### Search of crystals of space group Cm that contain hydrogen for a set value of mean nearest-neighbour distance

Calculations with PBEsol in VASP are used to find, among 10 crystals of space group Cm that contain hydrogen, one whose mean nearest-neighbour distance is 1.792 Å within 0.020 Å. Candidates are taken one at a time.

Each candidate is listed below together with its mean atomic mass, which is already known.

```
candidate    mean atomic mass (u)
GaInH6N2F6                     21
CoH2O2                         19
TiMoH                          48
FeHO2                          22
VMoH                           49
KPH2SO3                        19
Cs2NaLiH4O4                    30
CsPTeH2O3                      43
RbPTeH2O3                      37
CrHO2                          21
```

For crystals of space group Cm that contain hydrogen, previous results indicate that the mean atomic mass and the mean nearest-neighbour distance tend to rise together, a higher mean atomic mass mostly accompanying a larger mean nearest-neighbour distance. The next candidate is chosen with this in mind.

Beginning with CrHO2, the result is 1.390 Å. That falls short, so the next candidate is VMoH, with a higher mean atomic mass of 49 u. The calculation gives 1.778 Å. Being within the tolerance, this crystal satisfies the search, and no further candidates are examined.